**Screening crystals that contain lithium for a target effective electron mass**

The task is to find which of 15 crystals that contain lithium has an effective electron mass of 1.591 mₑ, within 0.050 mₑ. The effective electron mass is calculated for one candidate at a time with mBJ in VASP. Before these calculations, all structures had been relaxed with PBE.

Earlier calculations give the minimum direct gap of each candidate, listed below.

\begin{tabular}{lrr}
\hline
candidate & structure & minimum direct gap (eV) \\
\hline
CsLi6BiO6 & R-3m & 2.570 \\
Li6AgBiO6 & R-3m & 2.373 \\
RbLi6BiO6 & R-3m & 2.676 \\
LiZr2PO6 & P4/mmm & 1.232 \\
NaLiTe2 & P6\_3/mmc & 0.491 \\
NaLi3H4 & Pmmm & 5.777 \\
LiPF6 & R-3 & 11.119 \\
KLiTa2O6 & R3 & 3.962 \\
LiZnP & half-Heusler & 2.591 \\
LiBiO3 & R-3 & 2.365 \\
LiCuHgI4 & P222 & 1.036 \\
LiPS3 & C2/m & 2.933 \\
Li2ZrO3 & C2/c & 4.926 \\
Li2HfO3 & C2/c & 6.066 \\
LiGaO2 & Pna2\_1 & 5.277 \\
\hline
\end{tabular}

The choice of candidate follows a trend from earlier results for crystals that contain lithium: where the minimum direct gap is larger, the effective electron mass is mostly larger as well. Calculation of LiZnP comes first and gives 0.343 mₑ. Too low. The next candidate, LiPF6, has a larger minimum direct gap of 11.119 eV and gives 1.570 mₑ. The value meets the target 1.591 mₑ within the tolerance, so this crystal is the result of the search.